## Search among crystals of space group Cm for a given formation energy

Among 14 crystals of space group Cm, one is sought whose formation energy lies within 0.05 eV/atom of −0.33 eV/atom. Each candidate is calculated in turn with r2SCAN in VASP.

Values of mean nearest-neighbour distance from earlier calculations are given for all candidates in the table below.

| candidate | mean nearest-neighbour distance (Å) |
|---|---|
| WMoSbP3 | 2.383 |
| AlGaAsP | 2.388 |
| W3Si5Ge | 2.592 |
| Al6GaSbAs6 | 2.470 |
| AlGa2InSb2As2 | 2.535 |
| Al8In2Sb4AsP5 | 2.460 |
| Ga3In2As5 | 2.491 |
| Al4BP5 | 2.219 |
| Hf8C3N3 | 2.238 |
| In5Ag4AuSn2 | 2.904 |
| BaZr2PbO6 | 2.165 |
| ScAl2GaSb4 | 2.693 |
| AlGa5In2As8 | 2.471 |
| Ge2Bi2Te4S | 2.728 |

For crystals of space group Cm, previous results show that the formation energy is mostly higher where the mean nearest-neighbour distance is larger. The next candidate is chosen with this in mind.

The search starts with Al6GaSbAs6, which gives −0.54 eV/atom. Below target. Next: AlGa2InSb2As2, larger mean nearest-neighbour distance (2.535 Å). Result: −0.33 eV/atom. This crystal is therefore the one sought, and no further candidates are examined.